The task is to find, among 11 crystals of space group Pmm2, a crystal whose longitudinal speed of sound is 6.124 km/s to within 0.100 km/s. Each candidate is calculated in turn with PET-OMat-S, using UPET.

Before starting, we gather the mean nearest-neighbour distance of each candidate from earlier calculations in the following table.

```
candidate    mean nearest-neighbour distance (Å)
TaVNi6                                    2.4816
Co3Cu2AgSn2                               2.6077
LuZrHf2                                   3.1815
Fe8Co4NiPd3                               2.5213
ZrNbCN                                    2.2459
TiNb3N4                                   2.1944
LaYNi2C4                                  1.8576
Fe8Co4Ni3Pd                               2.5028
In4SbAsP2                                 2.6469
Nb3AlAgMo3                                2.5804
TiWGe2                                    2.6786
```

Since earlier results for crystals of space group Pmm2 show that those with a larger mean nearest-neighbour distance mostly have a lower longitudinal speed of sound, we let the mean nearest-neighbour distance guide our choice.

We start with Nb3AlAgMo3, whose longitudinal speed of sound comes out as 5.253 km/s. The result lies below the target. Following the rule of thumb, we pick a crystal whose mean nearest-neighbour distance is smaller, namely TaVNi6 (2.4816 Å), and obtain 5.667 km/s. From the last two results, a linear estimate gives a mean nearest-neighbour distance of roughly 2.3725 Å. Among the candidates left, ZrNbCN is nearest with 2.2459 Å. The result is 7.062 km/s. After three runs, the search ends without a match. Judging by the results so far and the rule that guided the search, the crystal we want should have a mean nearest-neighbour distance between 2.2459 Å and 2.4816 Å, yet none of the untried candidates falls in that range. The closest result was that of TaVNi6, at 5.667 km/s.